The task is to pick from 13 magnesium vacancies the one whose defect formation energy comes within 0.3 eV of 8.3 eV. Calculations with PBEsol in VASP are run for one candidate at a time.

From earlier calculations we have the outward shift of the neighbours for each candidate. These values are shown below.

```
candidate    crystal structure                                                                  defect  mean outward shift of neighbours (Å)
MgZnO2                    R-3m  Mg vacancy, +2.4% biaxial strain in the (0001) plane, cell of 27 atoms                                 0.193
Mg6Te4SeS                 C2/m                              Mg vacancy (site 1 of 2), cell of 35 atoms                                 0.073
Mg2Zn2CdO5                  Cm                              Mg vacancy (site 2 of 2), cell of 29 atoms                                 0.222
LuMg6Sc                  P-6m2                              Mg vacancy (site 2 of 2), cell of 23 atoms                                −0.008
MgGa2O4                    R3m                              Mg vacancy (4-fold site), cell of 27 atoms                                 0.091
Mg3Pb2As2O2             I4/mmm                              Mg vacancy (4-fold site), cell of 35 atoms                                 0.125
Mg2TiGeO6                   R3                              Mg vacancy (site 2 of 2), cell of 39 atoms                                 0.134
MgSiAs2                   R-3m                                            Mg vacancy, cell of 51 atoms                                 0.041
MgZn2O3                   P3m1                              Mg vacancy (site 1 of 2), cell of 35 atoms                                 0.225
MgCr2O4                 spinel                                            Mg vacancy, cell of 27 atoms                                 0.131
MgAl2O4                   Imma                                            Mg vacancy, cell of 27 atoms                                 0.075
MgZn3S4                   P3m1                                            Mg vacancy, cell of 31 atoms                                −0.106
Mg3Cu5                    C222                   Mg vacancy (next to 10 Cu and 2 Mg), cell of 31 atoms                                −0.102
```

Earlier results give a useful hint here. For magnesium vacancies, a larger outward shift of the neighbours mostly goes together with a higher defect formation energy, so we can use the outward shift of the neighbours of each candidate to guide the choice.

The search opens with the Mg vacancy in Mg6Te4SeS, whose defect formation energy is 2.7 eV. Since the result is too low, we choose the Mg vacancy in MgZn2O3, whose outward shift of the neighbours of 0.225 Å is larger. The calculation gives 8.5 eV. We have therefore found the crystal we were looking for, after two runs in total.